### The band gap of crystals that contain oxygen and the search for a specified value

Which of 11 crystals that contain oxygen has a band gap of 2.854 eV, to within 0.300 eV? To answer this, candidates are calculated one after another with revPBE+D3(BJ) in CP2K. Earlier calculations provide the mean nearest-neighbour distance for every candidate, as given in the following table.

```
candidate	structure	mean nearest-neighbour distance (Å)
CO2	Ima2	1.395
LiInO	P4/mmm	2.150
Si2N2O	Cmc2_1	1.667
KSrCO3F	P-6m2	1.847
GeSnO4	I-4m2	1.943
MgGeO3	R-3	1.908
CaSeO4	F-43m	1.912
BiClO	P4/nmm	2.592
GeSnS2O2	Cmmm	2.127
Ge2CO2	I-4m2	1.847
CO2	I-42d	1.410
```

Earlier results for crystals that contain oxygen show that those with a larger mean nearest-neighbour distance mostly have a smaller band gap. This guides the choice of candidates. The first calculation, for KSrCO3F, gives 4.413 eV. This is too high, so a crystal with a larger mean nearest-neighbour distance is taken next. The choice is GeSnS2O2, with a mean nearest-neighbour distance of 2.127 Å, and it gives 0.000 eV. A straight line through the last two results puts the target at a mean nearest-neighbour distance of about 1.946 Å. Of the remaining candidates, GeSnO4 comes closest, at 1.943 Å, and gives 0.900 eV. The value is below the target. A smaller mean nearest-neighbour distance is therefore sought, and MgGeO3 (1.908 Å) is calculated next, giving 3.699 eV. As the result exceeds the target, the next candidate should have a larger mean nearest-neighbour distance. CaSeO4, at 1.912 Å, is chosen and yields 2.782 eV. This crystal therefore meets the target of 2.854 eV, and the search concludes after five runs.